The question addressed here is which biaxial strain in the (001) plane gives CuAg11Sn4 (Pm) a density of 9.475 g/cm³, with a tolerance of 0.006 g/cm³. The answer is obtained from PBE calculations in VASP. Runs can be carried out at -3, -2, -1 and 0 % only.

A first calculation is carried out at −2 %. It gives 9.523 g/cm³. With the value too high, the relation that stretching a crystal usually lowers its density determines the side on which to continue. The run at 0 % returns 9.403 g/cm³. The straight line through the two latest results crosses the target at about −1.2 %. Accordingly, the next run is made at −1 %, the closest available setting. It gives 9.475 g/cm³. The result matches the target within the tolerance, and the workflow stops after three runs.

For reference, all runs described above are summarised below in chronological order.

```
strain (%)  density (g/cm³)
−2                    9.523
0                     9.403
−1                    9.475
```